Runs with LAK in VASP 6.6.1 are made on 11 crystals of space group P6_3mc, one candidate at a time, to find one with a minimum direct gap of 0.496 eV to within 0.100 eV. These runs used structures relaxed previously with PBE.

Known values of mean atomic mass for all candidates:

\begin{tabular}{lr}
\hline
candidate & mean atomic mass (u) \\
\hline
TiSiC2 & 25.0 \\
ZnO & 40.7 \\
CaIn2AsP & 75.1 \\
CoAgO2 & 49.7 \\
MgS & 28.2 \\
SiGe3 & 61.5 \\
SrIn2SbP & 94.0 \\
ZnSe & 72.2 \\
ZrSiC2 & 35.8 \\
AlGa2N3 & 34.7 \\
AlIn2N3 & 49.8 \\
\hline
\end{tabular}

As a guide: in earlier results for crystals of space group P6_3mc, a higher mean atomic mass usually came with a smaller minimum direct gap. First up is AlIn2N3, which gives 1.053 eV. As the result is above the target, the next candidate should have a higher mean atomic mass. SiGe3, at 61.5 u, comes out at 0.754 eV. A straight line through the last two results puts the target at a mean atomic mass of about 71.6 u. Of those left, ZnSe (72.2 u) is nearest, and it gives 2.181 eV. The result for ZnSe moved away from the target, against the rule of thumb, so mean atomic mass is not all that counts. The search goes on. Since that is too high, SrIn2SbP is run next for its higher mean atomic mass (94.0 u). It gives 0.446 eV. This crystal meets the target of 0.496 eV, so no further candidates need checking.